This search looks for the biaxial strain in the (11-20) plane at which ZnGeO3 (R-3) has a mean nearest-neighbour distance of 1.892 Å, within 0.001 Å. Each run uses PBEsol in VASP 6.6.1. Runs are available only at -2.25, -1.5, -0.75 and 0 %.

Run one is at −2.25 % and gives 1.886 Å. The last result was too low. The next setting was chosen on the side indicated by a known effect. That effect is that stretching a crystal usually moves its atoms apart. With −1.5 %, the value is 1.892 Å. No further runs are needed. The tolerance is met.